### Matching a required surface energy among films with (11-20) faces

Among 13 films with (11-20) faces, one with a surface energy of 2.49 J/m² to within 0.09 J/m² is sought. Each candidate in turn is calculated with PBEsol in VASP 6.6.1.

Previous calculations provide the mean nearest-neighbour distance for all candidates.

| candidate | crystal structure | film | mean nearest-neighbour distance (Å) |
|---|---|---|---|
| Mg3HgTe3S(11-20) | P3m1 | 6.7 Å | 2.6168 |
| MgBi(11-20) | WC type | 9.1 Å | 3.0081 |
| AsP(11-20) | R3m | 21.8 Å | 2.3700 |
| BaAg2S2(11-20) | P-3m1 | 8.6 Å | 2.6122 |
| InAs(11-20) | wurtzite | 8.6 Å | 2.6122 |
| AlBAs2(11-20) | R3m | 3.7 Å | 2.0948 |
| GaAlN2(11-20) | R-3m | 5.9 Å | 1.9236 |
| ZnCuTe2(11-20) | P3m1 | 4.1 Å | 2.4655 |
| Ge2TeS(11-20) | R3m | 8.0 Å | 2.5330 |
| SrAlSi(11-20) | P-6m2 | 4.2 Å | 2.6738 |
| Mg2ZnNiSn2(11-20) | R3m | 6.5 Å | 2.5981 |
| WN2(11-20) | P6_3/mmc | 7.3 Å | 1.5783 |
| ScGaN2(11-20) | R-3m | 4.7 Å | 2.0326 |

Since earlier results for films with (11-20) faces mostly pair a larger mean nearest-neighbour distance with a lower surface energy, the candidates are chosen accordingly.

1. The first candidate is BaAg2S2(11-20), whose surface energy comes out as 0.48 J/m².
2. Since the value is too low, GaAlN2(11-20) is chosen next for its smaller mean nearest-neighbour distance of 1.9236 Å. It yields 2.46 J/m².

It is thus the crystal that was looked for.